Which of the 11 crystals of three elements reaches a maximum zone-centre phonon frequency without LO shift of 177 cm⁻¹, within 20 cm⁻¹? The candidates are calculated in turn with SevenNet-l3i5, using SevenNet.

The table below lists the volume per atom of every candidate, taken from earlier calculations.

```
candidate  structure  volume per atom (Å³)
In4AsP3        P-4m2                 27.18
LaAl2Pb2       P-3m1                 28.88
Zr5Al2C3        R-3m                 16.68
Zr2CO           R-3m                 12.90
AlGaS3           R-3                 18.10
Cr3NiPb4       P-3m1                 23.05
Ag3Pd3Sn2       Pmm2                 17.68
Os4Si3Ge          R3                 13.97
YGaN2          P-4m2                 15.03
HfGeS4        I4_1/a                 19.74
HfMo2N3     P6_3/mmc                 10.96
```

Since earlier results for crystals of three elements show that a larger volume per atom mostly comes with a lower maximum zone-centre phonon frequency without LO shift, the candidates are chosen with this in mind. Starting with Os4Si3Ge, the maximum zone-centre phonon frequency without LO shift is found to be 424 cm⁻¹. The result exceeds the target. The next candidate therefore has a larger volume per atom: Cr3NiPb4 (23.05 Å³), which gives 197 cm⁻¹. The result falls within the tolerance, and the search among the crystals stops here after two runs.